Using PBE in Quantum ESPRESSO 7.5, we went through 9 crystals of four elements one candidate at a time, looking for one with a volume per atom of 13.33 Å³, within 0.40 Å³.

We start from the mean atomic mass, known in advance for all candidates:

```
candidate	mean atomic mass (u)
VWCN (P3m1)	65.2
Cr4FeCoB4 (P4/m)	36.6
YAlGaN3 (Cm)	37.9
Tl2SnPbI6 (P4/m)	149.6
NaSc2AuO4 (C2/m)	46.7
Ti8Al4CN3 (P-3m1)	34.1
AlGa5P2N4 (Cm)	41.1
La3Sn2N3O4 (Immm)	63.3
SrAgSeF (P4/nmm)	73.4
```

Earlier results for crystals of four elements show that those with a higher mean atomic mass mostly have a larger volume per atom, and we use this to guide the choice among them.

The search starts with Cr4FeCoB4, which gives 8.76 Å³.

This is too low, so we turn to a crystal with a higher mean atomic mass: AlGa5P2N4, whose mean atomic mass is 41.1 u. It gives 14.25 Å³.

The result exceeds the target, which points to a lower mean atomic mass. We therefore take YAlGaN3 (37.9 u) and obtain 13.10 Å³.

This is within the tolerance of the target value, so this crystal is the one we were looking for, found after three runs.